## Finding the biaxial strain in the (001) plane that gives Al4Bi2O9 (Pbam) a chosen density

Using PBEsol in VASP 6.6.1, we look for the biaxial strain in the (001) plane at which the density of Al4Bi2O9 (Pbam) equals 6.42 g/cm³ to within 0.01 g/cm³. The choice is limited to -2.25, -1.5, -0.75 and 0 %. Runs at other settings are not possible.

Our starting point is 0 %, which gives 6.22 g/cm³. The result so far is too low, and stretching a crystal usually lowers its density. On that basis the search continues with -1.5 %, which returns 6.35 g/cm³. A straight line through the last two runs reaches the target at about -2.31 %. The nearest available setting is -2.25 %, which gives 6.42 g/cm³. That is close enough to the target of 6.42 g/cm³, and the search stops after three runs.

All runs from this section are summarised below, listed in the order in which they were done.

```
strain (%)  density (g/cm³)
0                      6.22
-1.5                   6.35
-2.25                  6.42
```